For AlAs (zinc blende), the pressure giving a minimum direct gap of 3.386 eV within 0.010 eV is sought by calculation (GLLB-SC, GPAW). Before these calculations, each structure was relaxed with PBEsol. Available settings for the runs: 0, 1, 2 and 3 GPa. No other values can be run.

At 0 GPa the first run gives 3.298 eV. The starting setting was the end of the available range, and its value was too low. The search can move in one direction only. Next: 2 GPa, giving 3.469 eV. From a linear estimate through the last two points, the target lies at about 1.0 GPa. The nearest setting available is 1 GPa, which gives 3.386 eV. That meets the target 3.386 eV within tolerance. Search stopped after three runs.